We sought the biaxial strain in the (0001) plane at which the mean nearest-neighbour distance of NaLiNb2O6 (R3) reaches 1.966 Å to within 0.001 Å, using PBEsol calculations in VASP. Runs are available at -2, -1, 0, +1 and +2 % and at no other settings.

At 0 %, the initial run gave a value of 1.957 Å. The next setting, +1 %, was selected on physical grounds: the value so far was too low, and stretching a crystal usually moves its atoms apart. This run gave 1.962 Å. A linear estimate based on the last two runs places the target near +1.8 %. We therefore calculated at +2 %, the closest available setting, and obtained 1.966 Å. With this value inside the tolerance, the search was concluded.